# Target band gap for Mo2TeSe3 (P3m1): search over biaxial strain in the (0001) plane

For Mo2TeSe3 (P3m1), we look for the biaxial strain in the (0001) plane at which the band gap equals 0.735 eV to within 0.010 eV. Each run uses GLLB-SC in GPAW. Structures used here come from earlier relaxations with PBE+D3(BJ). We can run the calculation at -1.6, -0.8, 0, +0.8 and +1.6 %, but not at any other setting.

A first run at 0 % yields 0.938 eV.

Too high, but a single run does not tell us the direction. At +1.6 % the result is 0.732 eV.

The result is close enough to 0.735 eV, and no further runs are needed.

Exactly 0.735 eV would occur at about +1.577 %, interpolated between the runs.